This section finds the share of As replaced by Ge at which BAs (P-6m2) has a lattice parameter a of 3.412 Å, within 0.005 Å. The runs use rev-vdW-DF2 in VASP 6.6.1. Runs are available only at 0, 5.56, 12.5 and 25 %.

The first run, at 25 %, gives 3.429 Å.

Too high a result at the end of the range leaves only one direction open. The first run gave such a result. The next run therefore uses 12.5 %. It yields 3.402 Å. No setting meets the target of 3.412 Å. It lies between the results for 12.5 % and 25 %, which are neighbours. Both miss the tolerance. The nearest result is 3.402 Å, from 12.5 %. Linear interpolation puts the target at about 17.1 %.